The aim is to find which of 14 crystals of space group I4/mmm has a formation energy of -1.8070 eV/atom, within 0.0700 eV/atom. The formation energy is calculated for one candidate at a time with PBEsol in Quantum ESPRESSO. The following table gives the known mean atomic mass of each candidate.

\begin{tabular}{lr}
\hline
candidate & mean atomic mass (u) \\
\hline
BaHfSb2 & 139.84 \\
TaNb2W5 & 160.75 \\
Ag5I4F & 106.59 \\
Cd4AgRh & 110.07 \\
LaScGe & 85.50 \\
Mg2Ag & 52.16 \\
MnSn2O4 & 50.91 \\
InO & 65.41 \\
LiAg3 & 82.64 \\
NaBrF & 40.63 \\
Mn3Ga & 58.63 \\
ZnHg2N2 & 98.91 \\
Au5Br4F & 132.35 \\
ZrPb2O4 & 81.37 \\
\hline
\end{tabular}

Earlier results for crystals of space group I4/mmm show that those with a higher mean atomic mass mostly have a higher formation energy. This was used to guide the choice of the next candidate.

The first calculation, for Au5Br4F, gives 0.0775 eV/atom.

This is too high, so a crystal with a lower mean atomic mass is next: MnSn2O4, whose mean atomic mass is 50.91 u. It gives -1.3046 eV/atom.

The value lies above the target. The next candidate, NaBrF, has a lower mean atomic mass of 40.63 u and gives -1.7640 eV/atom.

The search stopped here, since this crystal gives the required value within the tolerance.